The task is to find the biaxial strain in the (001) plane at which AlRu (CsCl type) has a maximum zone-centre phonon frequency without LO shift of 269 cm⁻¹, to within 2 cm⁻¹. The maximum zone-centre phonon frequency without LO shift is calculated with MACE-MPA-0 in MACE 0.3.16. Calculations can only be carried out at the following settings: -2, -1, 0, +1 and +2 %.

The first run, at 0 %, gives 287 cm⁻¹.

Since the result is too high and one point alone does not give a direction, a second run follows at -2 %. The result is 313 cm⁻¹.

A linear estimate based on the last two runs gives about +1.4 %. Running at the nearest setting, +1 %, yields 278 cm⁻¹.

The linear estimate from the last two runs is about +1.8 %. The closest setting we can use is +2 %, and there the result is 269 cm⁻¹.

This is within the tolerance of the target, so the search ends here.